The search looks for the strain along [010] under uniaxial stress that brings the transverse strain of CuAgO4 (Imma) to -0.33 % within 0.04 %, using PBE calculations in VASP 6.6.1. Runs are possible only at -2, -1, +1 and +2 %.

The search starts at -1 % with a result of 0.21 %. So far the value is too high. Given that a crystal that is stretched in one direction usually shrinks across it, +1 % is run next and produces -0.21 %. From a straight line through the last two results, the target lies near +1.6 %. At +2 %, the closest available setting, the result is -0.42 %. No setting meets the tolerance. +1 % and +2 % are neighbours whose results bracket -0.33 %, and the closer of the two is +2 % at -0.42 %. Linear interpolation places the target near +1.6 %.